Problem: find the pressure for which the calculated mean nearest-neighbour distance of TaPbSe2 (P-6m2) lies within 0.002 Å of 2.685 Å. Method: PBEsol, in VASP 6.6.1. Only the following settings are available for runs: 0, 1, 2, 3 and 4 GPa.

Starting at 0 GPa, we find 2.691 Å.

The value so far is too high. Since pressure usually brings the atoms closer together, the next setting should be 1 GPa. The run at 1 GPa gives 2.681 Å.

We are left with two neighbouring settings, 0 GPa and 1 GPa, whose results bracket the target of 2.685 Å without either falling within the tolerance. The closer result belongs to 1 GPa: 2.681 Å. A straight line through both results meets the target at about 0.6 GPa.